Our task is to find, among 9 crystals of space group I-42m, a crystal with a minimum direct gap of 3.34 eV, within 0.10 eV. Each candidate is calculated in turn with HSE06, using VASP 6.6.1. The geometries entering these calculations come from a prior relaxation with PBE. We already know the mean atomic mass of all the candidates, and it is given in the following table.

| candidate | mean atomic mass (u) |
|---|---|
| Ag3PS4 | 60.4 |
| BaZrAl2Se6 | 75.6 |
| NaMn2InS4 | 47.0 |
| Na3PS4 | 28.5 |
| Cu2ZnSnSe4 | 78.4 |
| Zr2HfTiS8 | 55.4 |
| LiMn2InTe4 | 92.8 |
| NaLaTi2O6 | 35.4 |
| K3PS4 | 34.6 |

For crystals of space group I-42m, earlier results suggest that the mean atomic mass and the minimum direct gap tend to move in opposite directions: a higher mean atomic mass mostly comes with a smaller minimum direct gap. This helps us choose among the candidates. Beginning with Cu2ZnSnSe4, we find a minimum direct gap of 0.48 eV. To raise the result, a candidate with a lower mean atomic mass is selected: K3PS4 (34.6 u), giving 3.73 eV. A linear estimate from the last two results places the target near a mean atomic mass of 39.9 u. Among those left, NaLaTi2O6 comes closest with 35.4 u, and the calculation gives 3.47 eV. This is too high, so a crystal with a higher mean atomic mass is chosen next: NaMn2InS4, with a mean atomic mass of 47.0 u. It gives 3.28 eV. The result lies close enough to the target of 3.34 eV, and this crystal is therefore the one sought.